Solution: the biaxial strain in the (0001) plane needed for a given mean nearest-neighbour distance of Y2O3 (R-3c)

At which biaxial strain in the (0001) plane does the mean nearest-neighbour distance of Y2O3 (R-3c) reach 2.2236 Å, within 0.0020 Å? Calculations with PBEsol in SIESTA answer this. Runs are possible at -1.5, -0.75, 0, +0.75 and +1.5 % and at no other setting.

At +1.5 %, the first calculation gives 2.2450 Å. It is known that stretching a crystal usually moves its atoms apart. Since the value so far is too high, this points the search toward +0.75 %, and that setting gives 2.2345 Å.

The linear estimate from the last two runs is about -0.03 %. The closest setting we can use is 0 %, and there the result is 2.2245 Å. That result is close enough to 2.2236 Å, and the search stops after three runs.